# Searching crystals of two elements for a target cohesive energy

We look for a crystal with a cohesive energy of 3.143 eV/atom, give or take 0.100 eV/atom, among 9 crystals of two elements. The cohesive energy is computed for one candidate after another, with AFQMC in the unnamed code. The table below lists the volume per atom for each candidate, taken from earlier calculations.

```
candidate            volume per atom (Å³)
MgO (zinc blende)                   11.95
ZnSe (zinc blende)                  22.68
BeS (zinc blende)                   14.34
ZnTe (zinc blende)                  28.22
GaSb (zinc blende)                  28.11
BeO (rock salt)                      5.95
Be2C (antifluorite)                  6.76
CdSe (zinc blende)                  28.09
ZnS (zinc blende)                   19.74
```

For crystals of two elements, earlier calculations suggest that the volume per atom and the cohesive energy tend to move in opposite directions: a larger volume per atom mostly means a lower cohesive energy. That guides which candidate to try.

1. We start with MgO, which gives a cohesive energy of 5.026 eV/atom.
2. The value lies above the target, and CdSe, whose volume per atom of 28.09 Å³ is larger, is tried next. The result is 2.590 eV/atom.
3. The linear estimate from the last two results is a volume per atom of about 24.43 Å³. We take ZnSe, at 22.68 Å³ the nearest one left, and get 2.866 eV/atom.
4. A linear estimate based on the last two results gives a volume per atom of roughly 17.25 Å³. Among those left, ZnS is closest at 19.74 Å³. Its result is 3.210 eV/atom.

That matches the target of 3.143 eV/atom, and the search ends after four runs.